The aim is to find the biaxial strain in the (001) plane at which Pt3Rh (Cu3Au type) has a volume per atom of 15.175 Å³, to within 0.020 Å³. Runs are made with r2SCAN in VASP 6.6.1. The available settings are -1.2, 0, +1.2 and +2.4 %. Runs at other values are not possible.

We start at 0 % and obtain 14.944 Å³. So far the result is too low. From physics we know that stretching a crystal usually gives it more volume. Following that, the next run is at +2.4 %, which gives 15.188 Å³. Since this lies within the tolerance, the setting is accepted and the search ends. If the runs are interpolated, the value 15.175 Å³ is reached at roughly +2.27 %.